Finding the strain along [11-20] under uniaxial stress at which WMoS4 (P-6m2) reaches a wanted transverse strain

Using UPET with PET-OMAD-S+D3(BJ), we search for the strain along [11-20] under uniaxial stress at which the transverse strain of WMoS4 (P-6m2) equals 0.47 %, allowing 0.05 %. Runs can be performed at -2.4, -1.2, +1.2 and +2.4 %, but not at any intermediate setting.

A first run at +1.2 % gives -0.25 %.

Because a crystal that is stretched in one direction usually shrinks across it, a value that is too low points toward -1.2 %. That run gives 0.24 %.

Fitting a straight line to the last two runs gives about -2.3 %. Running at -2.4 %, the nearest setting, yields 0.49 %.

The result falls within the tolerance, and no further runs are needed.